# Biaxial strain in the (0001) plane and the mean nearest-neighbour distance of Sr2SiCO6 (R32)

The aim was to find the biaxial strain in the (0001) plane at which the mean nearest-neighbour distance of Sr2SiCO6 (R32) reached 1.663 Å, within 0.001 Å. Each run was a PET-OMat-S calculation in UPET 0.3.1. Only 0, +1, +2 and +3 % were available as settings for the runs.

The first calculation was done at 0 % and gave 1.655 Å.

At this point the result was too low. It is known that stretching a crystal usually moves its atoms apart, so the search moved to +1 %. This gave 1.658 Å.

A straight line through the last two runs reached the target at about +2.7 %. The nearest available setting was +3 %, which gave 1.663 Å.

That value was close enough to 1.663 Å, and the search stopped there, having taken three runs.